Which of 10 crystals of space group P3m1 that contain phosphorus comes to a density of 4.52 g/cm³, within 0.08 g/cm³, was determined through successive PW91 calculations in SIESTA 5.4.2, one candidate per run. For all candidates, the mean atomic mass is known beforehand, as shown below.

| candidate | mean atomic mass (u) |
|---|---|
| GaIn2Sb2P | 95.6 |
| In2PN | 68.7 |
| ScGa2B3P6 | 33.6 |
| GaSbP2 | 63.4 |
| GaInP2 | 61.6 |
| Al2InAsP2 | 50.9 |
| AlGaPN | 35.4 |
| AlBPN | 20.7 |
| Ga6SbAs2P3 | 65.2 |
| ScGaP2 | 44.2 |

Earlier results for crystals of space group P3m1 that contain phosphorus show that those with a higher mean atomic mass mostly have a higher density, and this trend guided the choice. For AlGaPN, the first crystal calculated, the density is 3.65 g/cm³. Too low a value calls for a higher mean atomic mass, so GaInP2, with 61.6 u, follows and gives 4.26 g/cm³. Drawing a straight line through the last two points suggests a mean atomic mass of roughly 72.8 u, and In2PN, at 68.7 u, is the closest candidate left. Its value is 5.33 g/cm³. A straight line through the last two results puts the target at a mean atomic mass of about 63.3 u. Of the remaining candidates, GaSbP2 comes closest with 63.4 u, and it gives 3.90 g/cm³. From the last two results, a linear estimate points to a mean atomic mass of about 65.7 u. Among the crystals not yet calculated, Ga6SbAs2P3 lies nearest, at 65.2 u, and gives 4.57 g/cm³. Its result meets the target of 4.52 g/cm³ within the tolerance, which identifies it as the crystal sought.